The target is a uniaxial stress of −0.213 GPa ± 0.050 GPa for ZnIn4CdSe8 (C2). The strain along [001] under uniaxial stress is varied, and each setting is evaluated with PBEsol in VASP 6.6.1. Only the settings -1, -0.5, +0.5 and +1 % can be used for the runs.

The first run, at −1 %, gave −0.487 GPa. It is known that more stretching needs more tensile stress. Because the current value is too low, −0.5 % was chosen next, and it yielded −0.238 GPa. This is within the tolerance of the target, and the search was ended after two runs.